Goal: the biaxial strain in the plane normal to [111] at which the volume per atom of InSb (zinc blende) reaches 34.76 Å³, within 0.05 Å³. Calculations with r2SCAN in the unnamed plane-wave code answer this. The available settings are limited to -1.22, -0.96, 0, +1.04 and +1.22 %.

We start at 0 % and obtain 35.22 Å³. So far the result is too high, and stretching a crystal usually gives it more volume. The search therefore moves to -0.96 %, giving 34.75 Å³. This is close enough to the target, and the search ends after two runs.